**Finding the biaxial strain in the (0001) plane at which Au5Sb (R32) reaches a target volume per atom**

We look for the biaxial strain in the (0001) plane that brings the volume per atom of Au5Sb (R32) to 18.05 Å³ (tolerance 0.02 Å³), using PBEsol in Quantum ESPRESSO. Runs are possible only at -1.6, -0.8, 0, +0.8 and +1.6 %.

The first run, at 0 %, gives 18.13 Å³.
The value so far is too high. Since stretching a crystal usually gives it more volume, the next run uses -0.8 %. It gives 18.05 Å³.
With this result inside the tolerance, the search ends. It takes two runs in all.